Biaxial strain in the (0001) plane as a control on the in-plane stress of MoN (P6_3mc)

Using PET-OMat-S in UPET, the biaxial strain in the (0001) plane is varied until the in-plane stress of MoN (P6_3mc) lies within 1.00 GPa of 9.38 GPa. Runs are possible at -2, -1, +1 and +2 % only, so the answer has to be one of these settings.

The first run, at −1 %, gives −4.98 GPa. The value so far is too low. Since more stretching needs more tensile stress, the next setting is +2 %, which gives 9.69 GPa. That run, at +2 %, reaches 9.69 GPa and so meets the target. In total, two runs were needed.